## The density of crystals that contain arsenic and the search for a given value

Among 14 crystals that contain arsenic, I looked for one with a density of 5.58 g/cm³, within 0.10 g/cm³, calculating the density with GFN1-xTB in tblite 0.8.0 for one candidate at a time.

Below is the mean atomic mass of every candidate, which did not need to be calculated:

| candidate | structure | mean atomic mass (u) |
|---|---|---|
| B6AsN5 | R32 | 17.48 |
| Al3GaAs2P2 | P3m1 | 45.31 |
| AlGa7As6N2 | R3 | 62.04 |
| Ga3AlAs4 | Pm | 66.98 |
| Al2AsP | C2 | 39.96 |
| Al4GaIn3As2P6 | Cm | 53.61 |
| AlGa2As2P | Cm | 57.87 |
| Al3Ga2As4P | Imm2 | 55.11 |
| B4AsP2N | Amm2 | 24.26 |
| In7Sb2As5 | R3m | 101.56 |
| Al8BiAs7 | Pmm2 | 59.33 |
| Ga6SbAs5 | P3m1 | 76.23 |
| Ga5InAs5N | P3m1 | 71.00 |
| AlGa3In2AsP5 | Cm | 57.97 |

In earlier results for crystals that contain arsenic, the mean atomic masses and densities mostly rise together, a higher mean atomic mass going with a higher density. I used this when choosing among the candidates. I began with Al4GaIn3As2P6, whose density came out as 3.84 g/cm³. The result being too low, the next candidate was In7Sb2As5, which has a higher mean atomic mass (101.56 u). It gave 5.63 g/cm³. That result identifies the crystal I was looking for, and no further candidates were examined.